**A screen of crystals that contain selenium for a chosen band gap**

Which of 9 crystals that contain selenium has a band gap of 1.914 eV, within 0.100 eV? The band gap is calculated for one candidate at a time with LDA in Quantum ESPRESSO. The mean atomic mass of each candidate is already known and is listed below.

| candidate | mean atomic mass (u) |
|---|---|
| Be3CdSe3S (R3m) | 51.05 |
| ReSeS (R3m) | 99.08 |
| ZnSe (rock salt) | 72.18 |
| Mg4TeSe3 (Cm) | 57.72 |
| SiSnSe4 (P-3m1) | 77.11 |
| Cr3Ag3Te3SeS2 (Cm) | 83.79 |
| Pb2TeSe (R-3m) | 155.24 |
| Ca4SeO3 (Pm-3m) | 35.91 |
| TeSe5 (C2) | 87.08 |

Earlier results for crystals that contain selenium show a tendency for the band gap to be smaller when the mean atomic mass is higher. This is used to guide the selection.

Starting with Be3CdSe3S, we obtain a band gap of 2.477 eV.

Because this is too high, the search moves to ZnSe, a crystal with a higher mean atomic mass of 72.18 u. Its result is 0.000 eV.

From the last two results, a linear estimate suggests a mean atomic mass of about 55.85 u. We therefore calculate Mg4TeSe3, whose mean atomic mass of 57.72 u is the closest left, and obtain 1.942 eV.

With this result, the crystal sought has been found, after three runs in total.